# Comparing crystals with the Heusler structure against a target Fermi velocity

The question is which of 15 crystals with the Heusler structure has a Fermi velocity of 7.18 ×10⁵ m/s, within 0.40 ×10⁵ m/s. To answer it, the Fermi velocity is calculated with WC in GPAW, one candidate after the other. All geometries had been relaxed with PBEsol prior to the calculations reported here. For every candidate, the mean atomic mass is known in advance and given below.

```
candidate,mean atomic mass (u)
Ni2CuAg,72
Zn2AgAu,109
FeRu2Sn,94
TiCo2Sn,71
VFe2Sn,70
Ga2RhRu,86
VMn2Sn,70
LuInCu2,104
CuAgAu2,141
FePd2Pt,116
Ni2AgSn,86
VCo2Sn,72
FeOs2Sn,139
CuAgPd2,96
VNi2Sn,72
```

The choice here is guided by earlier results for crystals with the Heusler structure: a higher mean atomic mass mostly comes with a higher Fermi velocity.

The search begins with VMn2Sn. Its Fermi velocity is 2.30 ×10⁵ m/s. This is too low, so a crystal with a higher mean atomic mass is tried next: LuInCu2, whose mean atomic mass is 104 u. It gives 7.26 ×10⁵ m/s. This is the crystal that was sought, and no further candidates need to be checked.